The aim here is to find the strain along [100] under uniaxial stress at which the density of Ba2SrTi3O9 (P4/mmm) reaches 5.68 g/cm³, within 0.01 g/cm³. This is done with calculations using PET-OMat-S in UPET. It should be kept in mind that runs are possible only at -4.5, -3, -1.5 and 0 %.

Starting at −1.5 %, the calculated value is 5.64 g/cm³.
At this stage the value is too low. Since stretching a crystal usually lowers its density, the search moved to −3 %, and the calculation there gave 5.68 g/cm³.
The target of 5.68 g/cm³ is reached at −3 %, where the value is 5.68 g/cm³. This needed two runs.